Which of 10 crystals that contain nitrogen has a band gap of 4.774 eV, within 0.200 eV? Calculations with r2SCAN+D4 in VASP, one candidate at a time, can find out. The structures themselves come from an earlier relaxation with PBEsol. Already on hand for all candidates is the mean atomic mass, given below.

```
candidate    structure  mean atomic mass (u)
Al3GaInB3N8         Pm                    26
Sr2CN2Cl2         C2/m                    41
BNO4               I-4                    15
In2PN             P3m1                    69
KLaBrN             R3m                    68
GaN          rock salt                    42
Bi2I2NCl         P-4m2                   120
In4SbAsN2         Pmm2                    85
Ga3InN4          Pm-3m                    48
AlGaPN            P3m1                    35
```

A useful pattern holds for crystals that contain nitrogen in earlier results: a higher mean atomic mass mostly comes with a smaller band gap.

1. The first candidate is KLaBrN, and its band gap comes out as 2.538 eV.
2. To bring the value up, a crystal with a lower mean atomic mass is chosen: Sr2CN2Cl2, at 41 u. It gives 4.887 eV.

This crystal fits, and the search ends here.